**The elastic constant C44 of crystals that contain tantalum and a search for a target value**

The question is which of 13 crystals that contain tantalum has an elastic constant C44 of 87 GPa, within 6 GPa. The elastic constant C44 is calculated for one candidate at a time, with PET-OMAD-S in UPET 0.3.1. We already have the formation energy of each candidate from earlier calculations. The values are as follows.

```
candidate,structure,formation energy (eV/atom)
Ta2NbMoC2,P3m1,-0.509
Zr3Ta2Nb2N7,R3m,-1.499
Ta3Nb3Ge2,R32,-0.280
TiTaN2,P-3m1,-1.429
Zr2Ta2CN,P3m1,-0.916
Ta3SiB2,P-3m1,-0.491
TaNbP2,R-3m,-0.593
Ta3Si5C8,P-4,0.084
TaMoN,I-4m2,-0.756
Ta6AlPt,Pm-3,-0.309
TaNb4N5,R-3m,-1.170
Ti2TaBi,P4/mmm,-0.110
HfTa4C5,R-3m,-0.781
```

We use a rule from earlier results for crystals that contain tantalum. In these crystals, the elastic constant C44 mostly falls as the formation energy rises. So a higher formation energy points to a lower elastic constant C44.

We start with Ta6AlPt. The calculation gives 66 GPa. The value is too low. We therefore choose a crystal with a lower formation energy. That crystal is Ta3SiB2, with -0.491 eV/atom. It gives 83 GPa. This value is close enough to 87 GPa. The search is complete after two runs.